Screening carbon interstitials for a target defect formation energy

This search covers 10 carbon interstitials. The target defect formation energy is 1.649 eV, within 0.300 eV. Candidates are calculated one after the other with PBE in Quantum ESPRESSO 7.5. For each candidate, earlier calculations provide the maximum shift of a host atom. These values are listed below.

| candidate | crystal structure | defect | max. shift of a host atom (Å) |
|---|---|---|---|
| C | diamond | C interstitial, cell of 33 atoms | 0.63 |
| ZrN | rock salt | C interstitial, cell of 33 atoms | 1.38 |
| CaAl2 | cubic Laves | C interstitial, cell of 25 atoms | 0.35 |
| Ti | hcp | C interstitial, cell of 37 atoms | 0.05 |
| MnNi3 | Cu3Au type | C interstitial, cell of 33 atoms | 0.07 |
| TiSiC2 | P6_3mc | C interstitial, cell of 33 atoms | 0.51 |
| SiC | R3m | C interstitial, cell of 41 atoms | 0.62 |
| ScN | rock salt | C interstitial, cell of 55 atoms | 0.59 |
| Hf4TiCN4 | R3m | C interstitial, cell of 31 atoms | 1.29 |
| RuO2 | P4_2/mnm | C interstitial, cell of 25 atoms | 0.42 |

For carbon interstitials, earlier results link maximum shift of a host atom and defect formation energy. A larger maximum shift of a host atom mostly comes with a higher defect formation energy. The choice below follows this.

First candidate: the C interstitial in SiC. Its defect formation energy comes out at 7.001 eV. Above the target. Next candidate: the C interstitial in Ti, with a smaller maximum shift of a host atom of 0.05 Å. Result: -1.715 eV. A straight line through the last two results puts the target at a maximum shift of a host atom of about 0.27 Å. Closest among those left is the C interstitial in CaAl2 (0.35 Å), which gives 1.572 eV. This crystal meets the target. The search is complete.